### Tuning the volume per atom of NaZnCO3F (P-6m2) through the pressure

To find the pressure at which NaZnCO3F (P-6m2) attains a volume per atom of 11.44 Å³, within 0.04 Å³, we performed a series of MACE-MPA-0+D3(BJ) calculations with MACE. Since runs are possible only at 0, 2, 4 and 6 GPa, the answer is restricted to these values.

The search started from 0 GPa, which gives a value of 11.75 Å³.
It is known that pressure lowers the volume per atom. As the current result was too high, this pointed to 2 GPa as the next setting, and the run there gave 11.42 Å³.
With 11.42 Å³ at 2 GPa, the target is met, and the search was completed in two runs.
An interpolation between the calculated points places the exact value of 11.44 Å³ at approximately 1.88 GPa.